# Finding the share of Ge replaced by Si that gives FeRhGe (P-62m) a chosen formation energy

The question here is at which share of Ge replaced by Si the formation energy of FeRhGe (P-62m) reaches -0.4182 eV/atom, to within 0.0100 eV/atom. We answer it with PBEsol calculations in VASP 6.6.1. Only a fixed set of settings is available for the runs, namely 0, 33.3, 66.7 and 100 %.

The first run, at 0 %, gives -0.2173 eV/atom.

We started at the edge of the range of settings. That result was too high, which left only the settings on one side as candidates. Of these, 66.7 % came next, with a result of -0.4128 eV/atom. This meets the target within the tolerance, and the search stops here. All together, two runs were made.